### Finding the biaxial strain in the (001) plane that gives Si4GeC3 (P-43m) a target mean nearest-neighbour distance

The target is a mean nearest-neighbour distance of 1.9997 Å for Si4GeC3 (P-43m), with a tolerance of 0.0010 Å. We vary the biaxial strain in the (001) plane and compute each setting with PET-MAD-S 1.6 in UPET. We restrict the calculations to the settings -1.6, -0.8, 0, +0.8 and +1.6 %, since the setup admits no others.

The first run, at 0 %, gives 1.9876 Å.

The current value is too low. Since stretching a crystal usually moves its atoms apart, the search moves to +0.8 %, which gives 1.9933 Å.

A linear estimate from the last two runs places the target near +1.70 %. We run at +1.6 %, the closest setting available, and obtain 1.9993 Å.

The value falls within the tolerance. We stop the search.